## Biaxial strain in the (0001) plane and the mean nearest-neighbour distance of NbN (WC type)

At which biaxial strain in the (0001) plane does the mean nearest-neighbour distance of NbN (WC type) reach 2.2473 Å, within 0.0007 Å? Calculations with PET-MAD-S 1.6 in UPET 0.3.1 answer this. The calculations can be done at -0.5, 0, +0.5 and +1 % only.

At 0 %, the first run yields 2.2373 Å. A value that is too low calls for a change of setting. Since stretching a crystal usually moves its atoms apart, the change went toward +0.5 %. This gave 2.2422 Å. By a linear estimate from the last two runs, the target lies near +1.02 %. The closest setting is +1 %. Its result is 2.2472 Å. This meets the target of 2.2473 Å within the tolerance. The search ends after three runs.